# Ta (bcc): finding the biaxial strain in the (001) plane that gives the wanted mean nearest-neighbour distance

I looked for the biaxial strain in the (001) plane that gives Ta (bcc) a mean nearest-neighbour distance of 2.8650 Å, allowing 0.0010 Å either way. The calculations use EAM in LAMMPS 22 Jul 2025. The available runs cover -1.5, -0.75, 0, +0.75 and +1.5 % and nothing in between.

The run at 0 % comes out at 2.8613 Å.

At this point the value was too low, and it is known that stretching a crystal usually moves its atoms apart. Following that, I tried +0.75 %, which gave 2.8672 Å.

Neither 0 % nor +0.75 % gives a result within the tolerance, although these neighbouring settings bracket the target of 2.8650 Å. +0.75 % is the closer of the two, with 2.8672 Å. If the value changes linearly between them, the target lies at about +0.47 %.